The question is at which biaxial strain in the (100) plane the maximum zone-centre phonon frequency without LO shift of FeSe2 (Pnnm) comes to 334.81 cm⁻¹, within 2.00 cm⁻¹. It is settled by PBEsol calculations run in VASP. Calculations are available at -2.4, -1.2, 0, +1.2 and +2.4 % and at no other settings.

First run at 0 % gives 327.18 cm⁻¹.

The value is below the target. A single run says nothing about direction, so +1.2 % is tried as well and gives 318.39 cm⁻¹.

The last two runs give a linear estimate of about −1.0 %. Nearest available: −1.2 %, with 335.41 cm⁻¹.

Close enough to 334.81 cm⁻¹, and the search stops here.

All runs above, in order of execution:

<table>
<tr><th>strain (%)</th><th>max. phonon at Γ, no LO shift (cm⁻¹)</th></tr>
<tr><td>0</td><td>327.18</td></tr>
<tr><td>1.2</td><td>318.39</td></tr>
<tr><td>−1.2</td><td>335.41</td></tr>
</table>